**Which biaxial strain in the (0001) plane gives the wanted mean nearest-neighbour distance for ZrSiC2 (P3m1)**

Target: a mean nearest-neighbour distance of 1.960 Å for ZrSiC2 (P3m1), within 0.001 Å. The setting to vary is the biaxial strain in the (0001) plane. All runs use MACE-MPA-0 in MACE. The search is limited to -4.5, -3, -1.5 and 0 %. Runs cannot be made at any other setting.

The first run is at 0 %. It gives 1.970 Å. The value so far is too high. It is known that stretching a crystal usually moves its atoms apart. The next setting is therefore -3 %. It gives 1.951 Å. A straight line through the last two runs reaches the target at about -1.6 %. The nearest available setting is -1.5 %. It gives 1.960 Å. That is close enough to 1.960 Å. No further runs are needed.